Choosing the biaxial strain in the (0001) plane for BaMg2Sb2 (P-3m1) to reach a set c-axis lattice thermal conductivity at 300 K

The target is a c-axis lattice thermal conductivity at 300 K of 8.08 W/(m K) for BaMg2Sb2 (P-3m1), to within 0.10 W/(m K). Runs with PET-OMAD-S+D3(BJ) in UPET at different values of the biaxial strain in the (0001) plane are used to locate it. The calculations are restricted to the following settings: -1.6, -0.8, 0, +0.8 and +1.6 %.

At 0 %, the starting point, the result is 7.03 W/(m K). That result is too low. To see which direction raises it, a second run is made at +1.6 %, giving 6.02 W/(m K). From a straight line through the latest two values, the target falls at roughly -1.66 %. Running the nearest setting, -1.6 %, gives 8.05 W/(m K). This is within the tolerance, and the search ends with three runs in total.